### Target electron affinity: candidates from sheets that contain lead

Aim: find among 10 sheets that contain lead one whose electron affinity is 2.8 eV, within 0.1 eV. Candidates are run one by one with r2SCAN+rVV10 in VASP 6.6.1.

The mean nearest-neighbour distance of each candidate is known from earlier calculations:

```
candidate          form  mean nearest-neighbour distance (Å)
PbBi2Te4       2 layers                                 3.13
PbPTe3     single layer                                 2.58
PbI2       single layer                                 3.23
Pb2TeSe    single layer                                 2.94
PbSb2Te4   single layer                                 3.08
PbIF           2 layers                                 2.82
PbSe           3 layers                                 2.81
SnPbO2         2 layers                                 2.23
PbO            2 layers                                 2.23
PbBr2      single layer                                 3.03
```

For sheets that contain lead, earlier data show a larger electron affinity mostly accompanying a larger mean nearest-neighbour distance. That trend informs which candidate comes next.

1. Starting with PbIF: 4.3 eV.
2. As the result is above the target, the next candidate should have a smaller mean nearest-neighbour distance. SnPbO2, at 2.23 Å, comes out at 2.8 eV.

This is the crystal we were looking for, so the search stops here.